Search for a given band gap among crystals of three elements

Which of 16 crystals of three elements has a band gap of 9.6 eV, within a tolerance of 0.3 eV? To answer this, the band gap is computed for each candidate in turn with G0W0@PBE in VASP. Prior to these calculations, the structures were relaxed with r2SCAN.

The candidates and their known values of the mean atomic mass are presented in the following table.

\begin{tabular}{lr}
\hline
candidate & mean atomic mass (u) \\
\hline
YNiSb (half-Heusler) & 90 \\
HfTi3O8 (Cm) & 38 \\
SrTiO3 (I4/mcm) & 37 \\
Li6SbAs (P4/mmm) & 30 \\
AlIn5P6 (Pmm2) & 66 \\
YAlO3 (R32) & 33 \\
Zr3SiO8 (P2/m) & 36 \\
Pb2TeSe (P4/mmm) & 155 \\
Li4SeS3 (P3m1) & 25 \\
Si2CO6 (C2) & 18 \\
BAsO4 (I-4) & 25 \\
RbNbN2 (R-3m) & 52 \\
Zr3HfO8 (P4/mmm) & 48 \\
RbSbF6 (R-3) & 40 \\
Zn3CdO4 (Amm2) & 47 \\
TiCoSb (half-Heusler) & 76 \\
\hline
\end{tabular}

Earlier results for crystals of three elements show that those with a higher mean atomic mass mostly have a smaller band gap, and this tendency guides the choice of candidates. The initial candidate, HfTi3O8, gives a value of 3.8 eV. The value lies below the target. The next candidate is therefore Li4SeS3, with a lower mean atomic mass of 25 u, and its calculation yields 2.0 eV. The calculation for Li4SeS3 departs from the target rather than approaching it. This indicates that other factors besides the mean atomic mass play a part. The search goes on. Since the value falls short of the target, the search turns to a crystal with a lower mean atomic mass, namely Si2CO6 (18 u). The result is 9.3 eV. The result matches the target of 9.6 eV, so this crystal is the one sought, found after three runs.